## Which biaxial strain in the (001) plane puts the minimum direct gap of NaF (rock salt) where we want it

To find the biaxial strain in the (001) plane that brings the minimum direct gap of NaF (rock salt) to 6.293 eV (within 0.006 eV), I ran a series of AM05 calculations with Elk. The crystal structures were relaxed beforehand with PBEsol, not with the method used for these values. The choice is limited to -0.5, 0, +0.5 and +1 %, so any answer has to be one of those.

Starting at 0 %, the run gives 6.336 eV. Too high, but a single run doesn't show the trend. A second run at −0.5 % gives 6.375 eV.

A straight line through the last two runs reaches the target at about +0.55 %. The nearest available setting is +0.5 %, which gives 6.295 eV. The result is within the tolerance around the target, which ends the search after three runs.